I have 8 crystals of space group Cmcm to choose from, and I want one with a maximum zone-centre phonon frequency without LO shift of 1303.4 cm⁻¹ within 30.0 cm⁻¹. I compute the maximum zone-centre phonon frequency without LO shift for one candidate at a time, with PBE in the unnamed code. The table below gives the volume per atom of each candidate, as known from earlier calculations.

```
candidate  volume per atom (Å³)
Au2PbP2                   21.67
SrAg2Hg                   25.36
C                          6.18
Cu3Se2S                   19.02
MgSeO4                    12.76
TaPO4                     11.31
VPO4                      11.11
NbPO4                     11.37
```

Earlier results for crystals of space group Cmcm indicate that the maximum zone-centre phonon frequency without LO shift tends to be lower when the volume per atom is larger, so I chose candidates with this in mind. Starting with TaPO4, I get 1031.4 cm⁻¹ for the maximum zone-centre phonon frequency without LO shift. Since the result is too low, I moved to C, whose volume per atom is smaller at 6.18 Å³. The result is 1322.3 cm⁻¹. This crystal meets the target of 1303.4 cm⁻¹, and I stopped the search here.